Which of 9 crystals of the CsCl type that contain palladium has a bulk modulus of 115.1 GPa, within 3.0 GPa? The bulk modulus is calculated for one candidate at a time, with PBE in VASP 6.6.1. Each candidate has a known volume per atom. These values come from earlier calculations and are listed below.

```
candidate  volume per atom (Å³)
InPd                      18.06
AuPd                      16.67
LiPd                      13.38
CaPd                      22.18
AlPd                      14.56
BePd                      11.32
PdSi                      14.38
MgPd                      16.14
CuPd                      13.70
```

Among crystals of the CsCl type that contain palladium, a larger volume per atom mostly goes with a lower bulk modulus. Earlier results show this. We use it to pick the next candidate.

For AuPd, the first candidate, the calculation gives 149.2 GPa. Too high. We move to a larger volume per atom and pick InPd (18.06 Å³). The result is 113.2 GPa. The result matches 115.1 GPa within the tolerance. The search among the crystals stops here.